Which of 13 crystals of space group Cc that contain arsenic has a volume per atom of 26.16 Å³, within 0.40 Å³? The volume per atom is calculated with PET-MAD-S 1.6 in UPET 0.3.1, one candidate at a time. The table gives the mean atomic mass, already known, for every candidate.

\begin{tabular}{lr}
\hline
candidate & mean atomic mass (u) \\
\hline
Nb4AsP3 & 67.43 \\
Ga3Sb2As & 87.94 \\
GaIn2AsP2 & 72.71 \\
LiAsSe2 & 59.95 \\
AlGaInAs2P & 65.39 \\
InHgAsS3 & 81.09 \\
GaIn2As3 & 87.35 \\
Nb2AsP & 72.93 \\
Al3As2P & 43.63 \\
SiGeAs2O & 53.31 \\
B3SbAs2 & 50.67 \\
GaAlAs2 & 61.64 \\
Ga3AsP2 & 57.67 \\
\hline
\end{tabular}

Within crystals of space group Cc that contain arsenic, mean atomic mass and volume per atom mostly rise together in earlier results, with a higher mean atomic mass giving a larger volume per atom. This guides which candidate comes next. The first candidate is GaIn2AsP2, and its volume per atom comes out as 24.59 Å³. The result is too low. Next is InHgAsS3, whose mean atomic mass is higher at 81.09 u, and it gives 25.37 Å³. That is too low, so a crystal with a higher mean atomic mass comes next: GaIn2As3, with 87.35 u. It gives 26.44 Å³. It is therefore the crystal that was sought, and no further candidates need checking.